We search 8 zinc-doped crystals for one with a substitution energy of 6.11 eV, allowing 0.20 eV either way. Each candidate is calculated on its own, with r2SCAN in the unnamed plane-wave code.

Before we start, it helps to look at the change in volume per atom of each candidate. These values come from earlier calculations:

```
candidate,crystal structure,defect,change in volume (%)
SiC,P3m1,"Zn-doped, cell of 40 atoms",1.09
ScAlIn2O6,R3,"Zn-doped, cell of 40 atoms",1.39
CdSiP2,I-42d,"Zn-doped, cell of 32 atoms",0.77
GaMo2C,P6_3/mmc,"Zn-doped, cell of 32 atoms",-0.27
LaGa2PtIr,Cmme,"Zn-doped, cell of 30 atoms",0.06
Al3NiCuPt,R3m,"Zn-doped, cell of 24 atoms",-0.13
Ba2In2O5,Ima2,"Zn-doped, cell of 36 atoms",-1.71
MnS,I-4m2,"Zn-doped, cell of 32 atoms",-0.38
```

To choose well, we use what earlier results show for zinc-doped crystals, namely that a larger change in volume per atom mostly comes with a higher substitution energy.

The first candidate is Zn-doped Ba2In2O5, which gives 2.29 eV.

Too low. So we look for a larger change in volume per atom and choose Zn-doped LaGa2PtIr, at 0.06 %. Its result is 0.90 eV.

This time the rule of thumb did not work: the result for Zn-doped LaGa2PtIr moved away from the target. Other things besides the change in volume per atom matter, and the search goes on. We are below the target, which points to a larger change in volume per atom. The next candidate is Zn-doped ScAlIn2O6, with a change in volume per atom of 1.39 %, and it gives 6.11 eV.

So this is the crystal we were looking for, and the search stops here after three runs.